At which biaxial strain in the (0001) plane does the volume per atom of MoP (WC type) reach 13.825 Å³, within 0.020 Å³? We answer this with LDA calculations in CP2K 2026.2. We can run calculations only at -2.25, -1.5, -0.75 and 0 %.

At 0 %, the first calculation yields 13.968 Å³. Because stretching a crystal usually gives it more volume, a result that is too high points to -1.5 % as the next setting. That run gives 13.683 Å³. The last two runs, joined by a straight line, point to roughly -0.75 %. At -0.75 %, the nearest available setting, the result is 13.824 Å³. The result matches the target of 13.825 Å³ within the tolerance, and the search stops after three runs.